Among 12 crystals of space group P-3m1, one with a band gap of 5.1 eV, within 0.2 eV, is sought. Each candidate gets a separate HSE06 calculation in VASP 6.6.1. All calculations use structures previously relaxed with r2SCAN.

Each candidate's mean atomic mass is known in advance and listed below.

| candidate | mean atomic mass (u) |
|---|---|
| Cd3Te2Se | 111.9 |
| HfWN2 | 97.6 |
| Ca2MgSe3 | 56.9 |
| HfCrN2 | 64.6 |
| Ge2SnTe2Se | 99.7 |
| Pb3TeSe2 | 151.2 |
| Ba3CaRu2S9 | 62.8 |
| In3Pd2 | 111.5 |
| LaYSc2O6 | 41.4 |
| Y2CN2O2 | 35.7 |
| Ba3ZrSn2O9 | 59.0 |
| SrZn2As2 | 73.6 |

Among crystals of space group P-3m1, earlier results link a higher mean atomic mass to a smaller band gap in most cases. The search uses this.

First calculated is SrZn2As2: 1.2 eV. This is too low, so the next candidate has a lower mean atomic mass: LaYSc2O6, at 41.4 u. It gives 4.9 eV. This crystal fits the target, and no further candidates are needed.